Crystals of space group Pmn2_1: locating a crystal with a chosen mean nearest-neighbour distance

We search 10 crystals of space group Pmn2_1 for a mean nearest-neighbour distance of 2.227 Å. The tolerance is 0.030 Å. Candidates are calculated one after the other with PBEsol in VASP. The mean atomic mass is known for every candidate. It is listed below.

| candidate | mean atomic mass (u) |
|---|---|
| HfTiO4 | 48 |
| TaAsO4 | 53 |
| KAsF4 | 32 |
| Co2W2BP | 88 |
| GaNiIrBi | 132 |
| La2SeSO | 81 |
| LuTaO4 | 70 |
| TiNbSe4 | 76 |
| MgCdGe2O6 | 38 |
| CrCS | 32 |

Earlier results for crystals of space group Pmn2_1 show that a higher mean atomic mass mostly goes with a larger mean nearest-neighbour distance. This guides the choice. First, MgCdGe2O6: the mean nearest-neighbour distance is 1.954 Å. Below the target, the search moves to a higher mean atomic mass and takes LuTaO4 (70 u). This gives 1.929 Å. The result for LuTaO4 moved away from the target, against the rule of thumb. So mean atomic mass is not all that counts. The search goes on. Since the value is too low, we try Co2W2BP. Its mean atomic mass of 88 u is higher. The result is 2.227 Å. This is the crystal sought. In total, three runs were made.